Here we're looking for the share of B replaced by Al that gives BN (P-6m2) a density of 2.304 g/cm³, within 0.020 g/cm³. The calculations are done with rev-vdW-DF2 in CP2K. We can only run it at 0, 33.3, 50, 83.3 and 100 %, so those are the settings to pick from.

Our first run is at 50 %, and it comes out at 2.508 g/cm³.

That's too high, and from one run we can't tell which way to go, so we try 33.3 %. It gives 2.470 g/cm³.

That moved us toward the target but not all the way, so we push on to 0 %. It gives 2.305 g/cm³.

That's within the tolerance of the target, so we can stop here.

Putting all of those runs in one place, in order, gives the following table.

| share replaced (%) | density (g/cm³) |
|---|---|
| 50 | 2.508 |
| 33.3 | 2.470 |
| 0 | 2.305 |